**Searching crystals of space group R3 that contain oxygen for a target minimum direct gap**

The question here is which of the 12 crystals of space group R3 that contain oxygen comes to a minimum direct gap of 2.21 eV, to within 0.09 eV. Calculations are done one candidate at a time, with r2SCAN+rVV10 in VASP. The crystal structures had been relaxed beforehand with PBE, not with the method used for these calculations.

The table below gives the known mean atomic mass for every candidate.

| candidate | mean atomic mass (u) |
|---|---|
| Ba3Mg2CdB3O9F3 | 38 |
| Li2TaNbO6 | 38 |
| Li2NbBiO6 | 41 |
| LaYCr2O6 | 43 |
| MgCdSn2O6 | 47 |
| Al2GaInO6 | 33 |
| ScAlGa2O6 | 31 |
| AlIn3O6 | 47 |
| LaScBi2O6 | 70 |
| Zn2SiSnO6 | 37 |
| LuAlGa2O6 | 44 |
| Ba3CaMg2B3O9F3 | 35 |

The choice was guided by earlier results for crystals of space group R3 that contain oxygen: where the mean atomic mass is higher, the minimum direct gap is mostly smaller. Li2TaNbO6 is calculated first and gives 3.97 eV. To bring the value down, a candidate with a higher mean atomic mass is needed. MgCdSn2O6, whose mean atomic mass is 47 u, gives 2.27 eV. The search ends with this crystal, whose result is within the tolerance.